**Strain along [11-20] under uniaxial stress as a control on the volume per atom of Zn3Cd3SeS5 (P3m1)**

We want the volume per atom of Zn3Cd3SeS5 (P3m1) at 22.088 Å³, within 0.010 Å³. Calculations with LDA in CP2K 2026.2 tell us which strain along [11-20] under uniaxial stress achieves this. The answer has to come from a fixed set of settings, because runs are possible only at 0, +1, +2 and +3 %.

We begin at 0 %, which gives 21.952 Å³.

The value so far is too low. Since stretching a crystal usually gives it more volume, we move to +2 %, which gives 22.095 Å³. After two runs, +2 % gives 22.095 Å³, which meets the target.